This section determines the pressure at which the Fermi velocity of NbB2 (P6/mmm) equals 8.348 ×10⁵ m/s to within 0.009 ×10⁵ m/s, using PBEsol calculations in GPAW 26.7.0. The set of settings at which runs are possible is limited to 0, 2, 4 and 6 GPa.

The initial run is made at 6 GPa and yields 8.403 ×10⁵ m/s. The search began at an extreme of the available settings. The value obtained there was too high, which leaves only settings on one side. Of these, 2 GPa is taken next and gives 8.279 ×10⁵ m/s. Linear estimation from the last two results places the target near 4.2 GPa. The closest setting available is 4 GPa, where the value is 8.342 ×10⁵ m/s. Since this is within the tolerance, the search terminates here, having required three runs.

All runs discussed in this section are summarised in the table below, in the order of execution.

```json
[
  {"pressure (GPa)": 6, "mean Fermi velocity (×10⁵ m/s)": 8.403},
  {"pressure (GPa)": 2, "mean Fermi velocity (×10⁵ m/s)": 8.279},
  {"pressure (GPa)": 4, "mean Fermi velocity (×10⁵ m/s)": 8.342}
]
```